Ge (diamond): finding the strain along [111] under uniaxial stress that gives the wanted density

The question is at which strain along [111] under uniaxial stress the density of Ge (diamond) reaches 5.111 g/cm³, within 0.005 g/cm³. I answered it with calculations using MACE-MPA-0 in MACE. Keep in mind that calculations could only be done for -1.6, -0.8, 0, +0.8 and +1.6 %.

At +0.8 %, the first calculation comes out at 5.133 g/cm³. The value so far is too high. Since stretching a crystal usually lowers its density, the next setting to try is +1.6 %, which gave 5.108 g/cm³. With that, the target is met within tolerance and no further runs are needed.